**Which of the crystals that contain aluminium has the band gap we want**

We're looking among 12 crystals that contain aluminium for one with a band gap of 1.03 eV, to within 0.08 eV. We work through them one by one, using MS2 in GPAW.

Let's start from what we have: the mean nearest-neighbour distance of every candidate, known from earlier calculations.

```json
[
  {"candidate": "Al2GaAs2P", "structure": "Imm2", "mean nearest-neighbour distance (Å)": 2.42},
  {"candidate": "GaAlN2", "structure": "P-4m2", "mean nearest-neighbour distance (Å)": 1.91},
  {"candidate": "AlRu", "structure": "CsCl type", "mean nearest-neighbour distance (Å)": 2.59},
  {"candidate": "LiAlC", "structure": "half-Heusler", "mean nearest-neighbour distance (Å)": 2.12},
  {"candidate": "Al2SbAs", "structure": "P3m1", "mean nearest-neighbour distance (Å)": 2.52},
  {"candidate": "Al2Au", "structure": "antifluorite", "mean nearest-neighbour distance (Å)": 2.60},
  {"candidate": "AlGa2P3", "structure": "I-4m2", "mean nearest-neighbour distance (Å)": 2.37},
  {"candidate": "Al2Ru", "structure": "P4/mmm", "mean nearest-neighbour distance (Å)": 2.53},
  {"candidate": "AlCoCu", "structure": "I4mm", "mean nearest-neighbour distance (Å)": 2.44},
  {"candidate": "ScAlPd2", "structure": "Heusler", "mean nearest-neighbour distance (Å)": 2.74},
  {"candidate": "AlIn2AsP2", "structure": "P3m1", "mean nearest-neighbour distance (Å)": 2.49},
  {"candidate": "GaAlAs2", "structure": "Cm", "mean nearest-neighbour distance (Å)": 2.46}
]
```

In crystals that contain aluminium, the trend from earlier results is that the band gap is mostly smaller where the mean nearest-neighbour distance is larger. We'll let that guide the choice.

First up is GaAlAs2: 1.50 eV. The value being too high, the search turns to AlRu, which has a larger mean nearest-neighbour distance (2.59 Å). Its calculated value is 0.00 eV. From a straight line through the last two results, the target sits at about 2.50 Å in mean nearest-neighbour distance. Nearest of the remaining candidates is AlIn2AsP2 (2.49 Å), which gives 1.09 eV. So this is the crystal we were looking for.